Crystals of space group I4mm screened by volume per atom

Task: among 13 crystals of space group I4mm, find one whose volume per atom is 29.6 Å³, within 0.6 Å³. The volume per atom comes from r2SCAN calculations in VASP 6.6.1, done one at a time.

The mean atomic mass is already known for every candidate:

```
candidate   mean atomic mass (u)
Sr3HfSnO7                  56.00
Na6PbO5                    35.43
VWO5                       44.97
Mg4PbSe2S3                 55.85
Sc3GaInN5                  38.94
ZnPb2Te2Se                135.66
Ba3HfSnO7                  68.43
Ca3HfSnO7                  44.12
CeCuPbO4                   67.84
Ba2Ca2BiPS                 89.55
TaSbO5                     54.67
TiNbAl2Ru                  59.16
ReW3O12                    58.11
```

Among crystals of space group I4mm, a higher mean atomic mass mostly goes with a larger volume per atom, according to earlier results. The search uses this as a guide.

1. For a start, Sr3HfSnO7 is taken. Its volume per atom is 14.5 Å³.
2. The result is below the target. A crystal with a higher mean atomic mass is next, ZnPb2Te2Se at 135.66 u, and it gives 29.7 Å³.

This crystal meets the target, which ends the search after two runs.